I ask at which pressure the volume per atom of Fe3Si (Fm-3m) reaches 10.83 Å³, within 0.04 Å³, and answer this with PET-OMat-S calculations in UPET 0.3.1. For this question I was limited to 0, 5, 10 and 20 GPa.

I begin at 5 GPa, where I find 10.59 Å³. At this point my result was too low. It is known that pressure lowers the volume per atom, so the next setting I chose was 0 GPa, and it yielded 10.85 Å³.

This is close enough to 10.83 Å³ to meet the tolerance, and I stopped there. By interpolation between the runs, a value of exactly 10.83 Å³ corresponds to roughly 0.38 GPa.